**Matching a longitudinal speed of sound within crystals that contain palladium**

Among 14 crystals that contain palladium, one with a longitudinal speed of sound of 3.78 km/s (tolerance 0.10 km/s) is wanted. Candidates are calculated singly with PET-OMat-S in UPET 0.3.1.

For all candidates, the mean atomic mass is known in advance:

```
candidate     structure  mean atomic mass (u)
Pd5Pb3             Pbam                144.21
Co5Pd              Amm2                 66.85
NiPdPt2Ge4           Pm                105.72
ScPd3        Cu3Au type                 91.05
Ni2Pd            I4/mmm                 74.60
PdIrSi2          Pmc2_1                 88.70
TaPd3        Cu3Au type                125.05
NiPdRu2Si8         P2/m                 49.33
Ni2PdPt            P4mm                104.72
Co2AuPdGe4           Pm                 88.97
Cu5PdSn2           Pmm2                 82.70
Cr2CoPd          P4/mmm                 67.34
Cu3Au4PdSn4        C2/m                129.98
Fe2NiPd5         I4/mmm                 87.81
```

Previous results for crystals that contain palladium show mean atomic mass and longitudinal speed of sound moving in opposite directions in most cases, with a higher mean atomic mass usually paired with a lower longitudinal speed of sound. This guides the selection. First, Cr2CoPd is calculated, giving a longitudinal speed of sound of 6.03 km/s. Since the value is too high, we choose Pd5Pb3, whose mean atomic mass is higher at 144.21 u. The result is 2.73 km/s. From a linear estimate, the target lies at a mean atomic mass of about 119.75 u. Among the candidates left, TaPd3 is closest with 125.05 u, giving 4.35 km/s. A straight line through the two latest results suggests a mean atomic mass of about 131.79 u. The next run is for Cu3Au4PdSn4, at 129.98 u, and gives 3.29 km/s. Status: no hit. The results collected so far and the search rule narrow the mean atomic mass of the wanted crystal to between 125.05 u and 129.98 u. None of the candidates not yet run lies inside this window. The closest value was 3.29 km/s, for Cu3Au4PdSn4.